Identifying a crystal with a set volume per atom among crystals of space group Cm

Which of 8 crystals of space group Cm has a volume per atom of 13.646 Å³, within 0.600 Å³? We calculate volume per atom for one candidate at a time, at the PBEsol level with the unnamed code.

For every candidate, mean atomic mass is known in advance:

| candidate | mean atomic mass (u) |
|---|---|
| NbSiSnC | 63 |
| CuCNO | 26 |
| LaGdY10 | 99 |
| ZnHgPb2S4 | 101 |
| CaMg5Se6 | 53 |
| Si3Ge4Sn | 62 |
| Al6AsN5 | 26 |
| Ta3WSi4Ge4 | 94 |

Among crystals of space group Cm, a higher mean atomic mass has mostly gone with a larger volume per atom in earlier results. The choice of candidates follows this trend. First in line is ZnHgPb2S4, with a volume per atom of 25.131 Å³. Since the value is too high, CaMg5Se6 is tried next, having a lower mean atomic mass of 53 u. It yields 27.415 Å³. This departure for CaMg5Se6 shows that mean atomic mass does not fully determine the outcome. We continue with the remaining candidates. Next is CuCNO, whose mean atomic mass of 26 u is lower. Its result is 13.503 Å³. Since this agrees with the target of 13.646 Å³, the search ends with this crystal.